Tuning the lattice parameter a of ZrTiO4 (R-3m) by pressure

We ask at which pressure the lattice parameter a of ZrTiO4 (R-3m) reaches 3.501 Å, within 0.002 Å, and answer with PBEsol calculations in VASP. Runs are available at 0, 3, 6 and 9 GPa and at no other setting.

At 0 GPa, the first calculation yields 3.515 Å. It is known that pressure usually shortens the lattice parameters. As the present result is too high, the search continues with 6 GPa and finds 3.490 Å. Drawing a straight line through the last two results places the target near 3.4 GPa. We take 3 GPa, the nearest setting we can use, and obtain 3.502 Å. This falls inside the tolerance, and no further run is needed.